## Finding a crystal with a set transverse speed of sound among crystals of space group P6_3/mmc

This search asks which of 9 crystals of space group P6_3/mmc has a transverse speed of sound of 2.81 km/s, within 0.10 km/s. We calculate the transverse speed of sound with PET-OMat-S in UPET, one candidate at a time. The mean atomic mass is available in advance for every candidate and appears in the table below.

```
candidate  mean atomic mass (u)
Ti2SnP                       61
MgVP2                        34
Li9Si4                       13
Co3Ag                        71
Nb2BP                        57
Ge                           73
TiAlAg                       61
LuIn3C3                      79
LaZn3SiPb                    95
```

Among crystals of space group P6_3/mmc, a higher mean atomic mass mostly goes with a lower transverse speed of sound, according to earlier results. The search uses this to pick candidates. Nb2BP comes first and gives a transverse speed of sound of 4.56 km/s. Since the value is too high, we move to a higher mean atomic mass and calculate LaZn3SiPb (95 u), which yields 1.23 km/s. The last two results, joined by a straight line, point to a mean atomic mass of about 77 u. Of the candidates left, LuIn3C3 lies closest with 79 u. It gives 2.87 km/s. That matches the target of 2.81 km/s within the tolerance, and the search ends after three runs.